# A search among crystals of space group Cm for a given formation energy

A formation energy of -0.4173 eV/atom, within 0.0500 eV/atom, is sought among 15 crystals of space group Cm, calculating the candidates one by one with HSE06 in VASP. Each candidate's mean atomic mass, known beforehand, is given below.

```
candidate	mean atomic mass (u)
MgZn3Se4	67.04
Mg4Te3S	64.01
GaBiO3	65.34
Mg5TeSe2S2	47.12
Ag2HgSiTe3O	105.40
Cu2HgSnSe3S	89.42
Ag2HgSiTe3Se	113.27
Ge2Bi2Se5	106.45
Ge2Bi2Te5	133.47
Ge2Bi2S5	80.39
CdAg2SnTe3S	107.71
Mg2TeS	52.07
Cd4SeS3	78.10
Al4GaAsP4	37.65
LaY2Al3O9	36.11
```

In crystals of space group Cm, as earlier results show, the formation energy mostly rises with the mean atomic mass, being higher where the mean atomic mass is higher, and the choice follows this.

First, Al4GaAsP4 is calculated, giving -0.6652 eV/atom.

This result is too low, so a crystal with a higher mean atomic mass is taken next: Mg5TeSe2S2, with a mean atomic mass of 47.12 u. It gives -1.3337 eV/atom.

For Mg5TeSe2S2, the result departs from the target despite the rule of thumb. The mean atomic mass is evidently not the only factor, and the search proceeds. Since the result is too low, Cd4SeS3 is taken next, with its higher mean atomic mass of 78.10 u. It gives -0.7427 eV/atom.

A linear estimate from the last two results places the target near a mean atomic mass of 95.16 u. The closest remaining candidate is Cu2HgSnSe3S (89.42 u), which gives -0.3921 eV/atom.

The crystal sought is thus found, its value meeting the target of -0.4173 eV/atom within the tolerance.